This entry searches 9 crystals that contain titanium for a density of states near the Fermi level of 0.34 states/eV per atom within 0.02 states/eV per atom, calculating one candidate at a time by LDA in the unnamed plane-wave code.

For each candidate, the table gives its mean nearest-neighbour distance from earlier calculations.

| candidate | mean nearest-neighbour distance (Å) |
|---|---|
| TiAl2BiO6 (P4/mmm) | 1.9493 |
| TiNbC2 (P4/mmm) | 2.1686 |
| Ti2AlMo (Heusler) | 2.6983 |
| Ti2Cu3Mo (P3m1) | 2.5860 |
| Ti3NbC4 (P-43m) | 2.0232 |
| TiPd (Pmma) | 2.6792 |
| Ti2Si3Sn2C3 (R3m) | 2.1215 |
| TiTaAl2 (P2/m) | 2.7853 |
| TiGe2 (Fddd) | 2.5846 |

The choice is guided by a trend seen earlier for crystals that contain titanium. Where the mean nearest-neighbour distance is larger, the density of states near the Fermi level is mostly higher as well. The first candidate is TiTaAl2, and its density of states near the Fermi level comes out as 0.88 states/eV per atom. That is too high, so I turn to a crystal with a smaller mean nearest-neighbour distance: TiNbC2, whose mean nearest-neighbour distance is 2.1686 Å. It gives 0.31 states/eV per atom. That is too low, so I turn to a crystal with a larger mean nearest-neighbour distance: TiGe2, whose mean nearest-neighbour distance is 2.5846 Å. It gives 0.35 states/eV per atom. This crystal fits 0.34 states/eV per atom, and it ends the search after three runs.